Which of 8 crystals of space group F-43m has a mean nearest-neighbour distance of 2.3495 Å, within 0.0200 Å? We calculate the mean nearest-neighbour distance with LDA in the unnamed plane-wave code, one candidate at a time. We already have the mean atomic mass for each crystal, as follows.

| candidate | mean atomic mass (u) |
|---|---|
| HfNi5 | 78.66 |
| HfSnO4 | 60.20 |
| LaNbAlPbO6 | 56.20 |
| Ga2AsP | 61.34 |
| MgZnAl4O8 | 23.26 |
| TiNi5 | 56.89 |
| ZrNi5 | 64.11 |
| HfTiO4 | 48.39 |

For crystals of space group F-43m, earlier results suggest that the mean nearest-neighbour distance is mostly larger where the mean atomic mass is higher. We use this as a guide.

First, HfNi5 is calculated, with a result of 2.4245 Å.

Because the last result is too high, the next choice is ZrNi5, a crystal with a lower mean atomic mass (64.11 u). It gives 2.4323 Å.

The result for ZrNi5 moved away from the target, against the rule of thumb, so the mean atomic mass is not the only factor. We continue the search. Because the last result is too high, the next choice is HfSnO4, a crystal with a lower mean atomic mass (60.20 u). It gives 1.9131 Å.

From a straight line through the two most recent results, the target corresponds to a mean atomic mass of about 63.49 u. The closest remaining crystal is Ga2AsP (61.34 u), with a result of 2.3622 Å.

This matches the target of 2.3495 Å within the tolerance, so this crystal is the one we were looking for, found after four runs.